Target ionisation energy of GaP (zinc blende): search over the thickness of a film with (110) faces

We search for the thickness of a film with (110) faces that gives GaP (zinc blende) an ionisation energy of 5.740 eV within 0.004 eV. The ionisation energy is calculated with HSE06@PBE in GPAW 26.7.0. Before these calculations, the structures were relaxed with r2SCAN. Only the settings 5.8, 9.7, 13.6 and 17.5 Å are available for calculation.

Starting at 5.8 Å, the result is 5.861 eV.

At the starting setting, which lies at one end of the range, the value came out too high. All remaining candidates lie on one side of this setting. Of these, 9.7 Å was run next. Its result is 5.764 eV.

A larger step in the same direction is needed. The run at 17.5 Å gives 5.732 eV.

The runs at 9.7 Å and 17.5 Å lie on either side of the target. The next run, at 13.6 Å, gives 5.741 eV.

This result matches the target of 5.740 eV within the tolerance. The search ends here, after four runs.